For CsKICl (P4/mmm), we want the pressure that gives a volume per atom of 39.82 Å³ within 0.30 Å³. Calculations with PBEsol in GPAW 26.7.0 settle this. The set of possible settings is limited to 0, 0.5, 1 and 2 GPa.

At 0 GPa, the first result is 45.05 Å³. The current result is too high. We know that pressure lowers the volume per atom, so we move to 1 GPa, and the value there is 42.08 Å³. A linear estimate from the last two runs puts the target near 1.76 GPa. We run at 2 GPa, the closest setting available, and get 39.98 Å³. The result lies within the tolerance, and the search is done after three runs.